This search addresses the strain along [001] under uniaxial stress at which TiSi (Cmmm) attains a mean nearest-neighbour distance of 2.6467 Å (tolerance 0.0007 Å), using VASP at the PBE level. The search was confined to the discrete settings 0, +0.5, +1 and +1.5 %.

The search is started at 0 %, where 2.6322 Å is obtained.

The current value was too low. Given that stretching a crystal usually moves its atoms apart, a run at +0.5 % was carried out, and 2.6371 Å was found.

Linear estimation based on the last two runs gives a setting of about +1.48 %. The run at +1.5 %, the closest available, results in 2.6468 Å.

The result falls within the tolerance, and the search was terminated at this point.